At which biaxial strain in the (001) plane does the mean nearest-neighbour distance of Ti3Cu4 (I4/mmm) reach 2.562 Å, within 0.003 Å? I answer this question with calculations using r2SCAN in VASP. Calculations are available only at the following settings: -2.4, -1.2, 0, +1.2 and +2.4 %.

The run at 0 %, with which I began, gives 2.576 Å. It is known that stretching a crystal usually moves its atoms apart. With the current value too high, this points me towards -1.2 %, where the result is 2.561 Å. This lies within the tolerance of the target, so I end the search here, after two runs. If I interpolate between the runs, the value 2.562 Å itself corresponds to about -1.12 %.